Question: which thickness of a film with (11-20) faces brings the mean nearest-neighbour distance of HfMoN2 (P-6m2) to 2.097 Å, within 0.002 Å? Method: PBEsol in Quantum ESPRESSO. The settings that can be computed are 4.5, 6, 7.4 and 8.9 Å.

Starting at 6 Å gives a value of 2.065 Å. The value is below the target. A second run at 4.5 Å is needed to find the direction. It gives 2.035 Å. Wrong direction. The search switches to 7.4 Å. There the value is 2.092 Å. Still short of the target, though the last step helped. The search goes on to 8.9 Å. There the value is 2.096 Å. That is within the allowed distance from 2.097 Å. The search is complete.